### Control of volume per atom in GaNi2Bi (Pmn2_1) by strain along [001] under uniaxial stress

The aim is to find the strain along [001] under uniaxial stress at which GaNi2Bi (Pmn2_1) has a volume per atom of 16.360 Å³, within 0.005 Å³. The volume per atom is calculated with PBE in VASP 6.6.1. Calculations are available only at -1.5, -0.75, 0, +0.75 and +1.5 %.

The search begins at 0 %, with a result of 16.337 Å³. Given that stretching a crystal usually gives it more volume and that the present value is too low, the next run uses +1.5 %. Its result is 16.378 Å³. The last two runs, joined by a straight line, point to about +0.84 %. At +0.75 %, the nearest available setting, the result is 16.358 Å³. This meets the target of 16.360 Å³ within the tolerance, and no further runs are needed.